# Mean nearest-neighbour distance of ScTaN2 (P6_3/mmc) as a function of shear strain between [11-20] and [0001]

Target: a mean nearest-neighbour distance of 2.174 Å for ScTaN2 (P6_3/mmc), within 0.001 Å. Setting varied: shear strain between [11-20] and [0001]. Method: PBEsol in SIESTA. For this question, the choice is limited to 0, +0.75, +1.5 and +2.25 %, since those are the only settings at which runs are possible.

At 0 %, the result is 2.196 Å. Starting from an extreme setting, the first result was too high. Settings on that side are exhausted by definition, so we move inward to +1.5 %. The result there is 2.181 Å. Drawing a straight line through the last two results, the target falls at about +2.20 %. The nearest setting we can use is +2.25 %. It gives 2.174 Å. That meets the target within the tolerance, which ends the search after three runs.

The following table gives each run in turn, in the same order as they were made.

| strain (%) | mean nearest-neighbour distance (Å) |
|---|---|
| 0 | 2.196 |
| 1.5 | 2.181 |
| 2.25 | 2.174 |